Here I determine the biaxial strain in the (001) plane at which H2C7S6 (P-1) reaches a band gap of 1.160 eV, within 0.005 eV, by calculation with r2SCAN+D3(BJ) in the unnamed plane-wave code. Runs are only possible at -3, -2, -1 and 0 %.

Starting at 0 %, I get 1.184 eV. Starting from the extreme setting gave a value that is too high, so I move inward to −1 %. The result is 1.176 eV. A straight line through the last two runs reaches the target at about −3.0 %. The nearest available setting is −3 %, which gives 1.093 eV. The target lies between the results at −3 % and −1 %, so I try −2 %, which lies between them. It gives 1.149 eV. No setting meets the tolerance. −2 % and −1 % are neighbours and bracket the target of 1.160 eV, yet both miss it. I take −2 % as the closest, with 1.149 eV, and note that linear interpolation puts the target at about −1.6 %.